Goal: among 10 films that contain hafnium, a crystal with a minimum direct gap of 1.004 eV (within 0.100 eV). Each candidate was run singly with PBEsol in GPAW. Values of mean nearest-neighbour distance from earlier calculations, one per candidate:

```
candidate,crystal structure,film,mean nearest-neighbour distance (Å)
ZrHfO4(100),P2_1,10.1 Å,2.05
Sr2HfTiO6(100),I4/m,11.2 Å,2.05
ZrHfSe2O2(010),–,"7 Å, Se at the surface",2.23
HfGeO4(001),P2/c,4.9 Å,1.91
Hf2NiPtGe2(11-20),R3m,4.2 Å,2.45
HfSiC2(11-20),R3m,9.8 Å,1.93
HfC(110),zinc blende,3.5 Å,2.06
HfGeTe4(110),Cmc2_1,7.7 Å,2.71
RbHfAgTe3(010),P2_1/m,8.3 Å,2.86
MgHfTiO5(100),C2/m,10.0 Å,1.91
```

Among films that contain hafnium, a larger mean nearest-neighbour distance had mostly gone with a smaller minimum direct gap in earlier results. The search was steered by this. First candidate: HfC(110). Its minimum direct gap came out as 0.737 eV. To bring the value up toward the target, a smaller mean nearest-neighbour distance was tried: HfSiC2(11-20), at 1.93 Å, which gave 0.939 eV. Its result lay within the tolerance, so this was the crystal looked for. The search ended after two runs.